To find the strain along a shortest lattice vector under uniaxial stress that gives Ga4Te2SeS (single layer) a mean nearest-neighbour distance of 2.4908 Å (within 0.0005 Å), I ran UPET with PET-OMat-S at several settings. The calculations can only be done at -2, -1, 0, +1 and +2 %, so those are the values to pick from.

The starting point was 0 %, which gave 2.4934 Å. So far the value is too high. Since stretching a crystal usually moves its atoms apart, the next setting should be -1 %. It gives 2.4906 Å. This lies within the tolerance of the target. The search took two runs. Between the runs, an interpolation puts exactly 2.4908 Å near -0.93 %.